This search seeks the biaxial strain in the (001) plane for which ZrSi2 (Cmcm) has a density of 4.931 g/cm³, with a tolerance of 0.007 g/cm³. Each run is a PBEsol calculation performed in ABINIT. Within this study, a crystal can be evaluated at -1, -0.5, 0, +0.5 and +1 % only.

The initial setting is 0 %. This gives 5.001 g/cm³.

So far the value is too high. It is known that stretching a crystal usually lowers its density. The search therefore moves to +1 %, and the result is 4.930 g/cm³. This agrees with the target of 4.931 g/cm³ within the tolerance, and the search ends after two runs.